Which of 9 crystals of space group Amm2 has a maximum zone-centre phonon frequency without LO shift of 1088 cm⁻¹, within 40 cm⁻¹, is determined by calculating the maximum zone-centre phonon frequency without LO shift for one candidate at a time with LDA in SIESTA.

For each candidate, the mean nearest-neighbour distance has been obtained in earlier calculations. The values are as follows.

```
candidate  mean nearest-neighbour distance (Å)
Pb2SeS                                    2.78
GePN3                                     1.69
TiWO5                                     1.87
Ga3InAs4                                  2.46
SnPbSbH                                   2.68
SnPbSbCl                                  2.98
SiPN3                                     1.66
SiGe7                                     2.42
SnPN3                                     1.73
```

Earlier results for crystals of space group Amm2 show that those with a larger mean nearest-neighbour distance mostly have a lower maximum zone-centre phonon frequency without LO shift. For crystals of space group Amm2, this is used to guide the choice.

Calculation of the first candidate, Ga3InAs4, yields 262 cm⁻¹. As the last value lies below the target, SiPN3, with a smaller mean nearest-neighbour distance of 1.66 Å, follows. It yields 1144 cm⁻¹. As the last value lies above the target, SnPN3, with a larger mean nearest-neighbour distance of 1.73 Å, follows. It yields 1073 cm⁻¹. This result is close enough to 1088 cm⁻¹, and the crystal is taken as the one sought. In total, three runs were made.